# Locating the isotropic strain at which GaN (wurtzite) attains a target band gap

At which isotropic strain does GaN (wurtzite) attain a band gap of 0.90 eV (tolerance 0.03 eV)? This is addressed with PBE calculations performed in the unnamed plane-wave code. Calculations are available only at the following settings: -1.95, -0.87, -0.69, 0, +0.86, +2.28, +3.74, +4.11 and +5.67 %.

At +3.74 %, the initial calculation yields 0.99 eV.

Since the value is too high and its dependence on the setting is unknown, a second point at +4.11 % is calculated: 0.92 eV. With this result inside the tolerance, the search concludes after two runs.